Calculations with rev-vdW-DF2 in Quantum ESPRESSO are used to establish the pressure that gives SiS2 (CdI2 type) a band gap of 0.99 eV, to within 0.03 eV. Only the settings 0, 2, 4 and 8 GPa can be used for runs.

At 0 GPa, a value of 1.31 eV is obtained. The first run was made at an extreme of the available settings, and the value obtained was too high. Only the settings on one side therefore remain, and 4 GPa is taken next. It gives 0.99 eV. The result agrees with the target, 0.99 eV, to within the tolerance. The search is therefore stopped.